Steering the mean nearest-neighbour distance of Cd2TeSe (R3m) with the share of Te replaced by S

The mean nearest-neighbour distance of Cd2TeSe (R3m) should come to 2.692 Å, within 0.007 Å. The question is which share of Te replaced by S achieves this, and PBE calculations in the unnamed code settle it. Runs were possible at a fixed set of values, namely 0, 25, 50, 75 and 100 %.

The search begins at 75 %, which gives 2.627 Å. This falls short of the target. With only one run, the right direction is unknown. A second run at 50 % gives 2.653 Å. The change went the right way without arriving. So the next run moves on to 25 %. It returns 2.688 Å. This meets the target closely enough, and the search ends.